Searching crystals of two elements for a wanted elastic constant C44

Suppose we need an elastic constant C44 of 123 GPa, within 4 GPa, and have 12 crystals of two elements to choose from. Using MACE-MPA-0 in MACE, we calculate the elastic constant C44 of one candidate after another.

Earlier calculations give the mean nearest-neighbour distance of each candidate:

```
candidate    structure  mean nearest-neighbour distance (Å)
Hf3N4            Fd-3m                               2.1089
TiMo3             R-3m                               2.7266
ScC          rock salt                               2.3418
EuS          rock salt                               2.9287
Si3N4            I-43d                               1.7550
Co2Mo      cubic Laves                               2.4713
GaTe         rock salt                               2.9606
MgSe       zinc blende                               2.6009
HfO2          fluorite                               2.1966
FeNi            P4/mmm                               2.5086
PdTe2             Pa-3                               2.7708
NaCd3            Fm-3m                               3.1174
```

In earlier results for crystals of two elements, the elastic constant C44 mostly falls as the mean nearest-neighbour distance rises, so a larger mean nearest-neighbour distance points to a lower elastic constant C44. This guides our choice. We start with EuS. Its elastic constant C44 comes out as 28 GPa. Since the value is too low, the next candidate has a smaller mean nearest-neighbour distance: ScC with 2.3418 Å, giving 34 GPa. This lies below the target. A crystal with a smaller mean nearest-neighbour distance comes next, namely Si3N4 (1.7550 Å), and the result is 213 GPa. Fitting a straight line to the last two points suggests a mean nearest-neighbour distance of about 2.0500 Å. The candidate closest to that is Hf3N4 (2.1089 Å): 90 GPa. Here the search finds nothing. Going by the results and by the rule that guided the search, the mean nearest-neighbour distance of the wanted crystal should lie between 1.7550 Å and 2.1089 Å. No untried candidate has a mean nearest-neighbour distance in that range. Of all results, the one for Hf3N4 came closest, at 90 GPa.